## On finding a specified defect formation energy among hydrogen vacancies

Among 12 hydrogen vacancies, we seek a crystal whose defect formation energy equals 0.73 eV to within 0.10 eV. Candidates are calculated one after the other with r2SCAN, using VASP.

The following table lists the candidates together with their maximum shift of a host atom, taken from earlier calculations.

```
candidate  crystal structure                                      defect  max. shift of a host atom (Å)
NaH                rock salt                 H vacancy, cell of 53 atoms                          0.055
V2H                 I4_1/amd                 H vacancy, cell of 23 atoms                          0.092
TiH                rock salt                 H vacancy, cell of 53 atoms                          0.027
Li2PtH4               I4/mmm                 H vacancy, cell of 27 atoms                          0.132
NaHO                  P2_1/m                 H vacancy, cell of 23 atoms                          0.387
KPH2SO3                   Cm                 H vacancy, cell of 31 atoms                          0.372
Na2H               CdI2 type                 H vacancy, cell of 26 atoms                          0.060
LiH2N                    I-4   H vacancy (site 2 of 2), cell of 31 atoms                          1.126
TiH2                fluorite                 H vacancy, cell of 47 atoms                          0.034
MgH2                    Pbcn                 H vacancy, cell of 23 atoms                          0.047
H4NF                  P6_3mc   H vacancy (site 2 of 2), cell of 35 atoms                          0.610
Sr2H3I                 P-3m1  H vacancy (12-fold site), cell of 23 atoms                          0.049
```

The selection relies on a trend found earlier for hydrogen vacancies: a larger maximum shift of a host atom mostly accompanies a higher defect formation energy.

For the H vacancy in Li2PtH4, the first candidate, the calculation gives 1.47 eV. The value lies above the target. Choosing a smaller maximum shift of a host atom, the next candidate is the H vacancy in TiH at 0.027 Å, giving 0.76 eV. This is the crystal that was looked for, and the search stops here.